Finding the pressure that gives TaNb2AsO10 (Pm) the wanted density

Here the target is a density of 5.604 g/cm³ for TaNb2AsO10 (Pm), within 0.020 g/cm³, and the quantity we vary is the pressure. Calculations are done with PBEsol in VASP. Keep in mind that calculations are available only at 0, 4, 8, 12 and 16 GPa, so the answer has to be one of these settings.

At 0 GPa, the first calculation yields 5.389 g/cm³. So far the result is too low. Recall that pressure raises the density. Following that, we try 4 GPa next and obtain 5.509 g/cm³. Drawing a straight line through the last two results, we expect the target at about 7.2 GPa. The nearest setting we can use is 8 GPa, and it gives 5.617 g/cm³. That is close enough to the target of 5.604 g/cm³, and the search ends after three runs.